A search among films with (100) faces for a prescribed electron affinity

This search examines 10 films with (100) faces for an electron affinity of 4.53 eV, with a tolerance of 0.10 eV. Each candidate is calculated individually with r2SCAN, using the unnamed code. The calculations were performed on structures that had been relaxed with PBE beforehand. Values of the band gap from earlier calculations are listed below for all candidates.

```json
[
  {"candidate": "VO2(100)", "crystal structure": "C2/m", "film": "5.7 Å", "band gap (eV)": 0.40},
  {"candidate": "TiVO4(100)", "crystal structure": "Pmn2_1", "film": "4.4 Å", "band gap (eV)": 0.30},
  {"candidate": "SiGe2Pb(100)", "crystal structure": "Pmn2_1", "film": "8.4 Å", "band gap (eV)": 0.28},
  {"candidate": "BiSbSe3(100)", "crystal structure": "Pnma", "film": "17.4 Å", "band gap (eV)": 1.18},
  {"candidate": "Sr4As2O(100)", "crystal structure": "I4/mmm", "film": "4.9 Å", "band gap (eV)": 0.95},
  {"candidate": "CuAsS(100)", "crystal structure": "Pnma", "film": "11.4 Å", "band gap (eV)": 0.35},
  {"candidate": "GaIn2As2N(100)", "crystal structure": "Imm2", "film": "5.9 Å", "band gap (eV)": 0.91},
  {"candidate": "TiWO5(100)", "crystal structure": "Pmn2_1", "film": "3.8 Å", "band gap (eV)": 3.06},
  {"candidate": "TiNbO4(100)", "crystal structure": "P-42_1m", "film": "9.5 Å", "band gap (eV)": 0.26},
  {"candidate": "Sr2ZrHfO6(100)", "crystal structure": "I4/m", "film": "5.8 Å", "band gap (eV)": 4.15}
]
```

Since earlier results for films with (100) faces show a smaller electron affinity mostly where the band gap is larger, the candidates are chosen with this in view.

The first candidate is CuAsS(100), with a calculated electron affinity of 4.15 eV. The value is below the target. A smaller band gap is therefore sought, and TiNbO4(100) (0.26 eV) is calculated next, giving 4.61 eV. This crystal therefore meets the target of 4.53 eV, and the search concludes after two runs.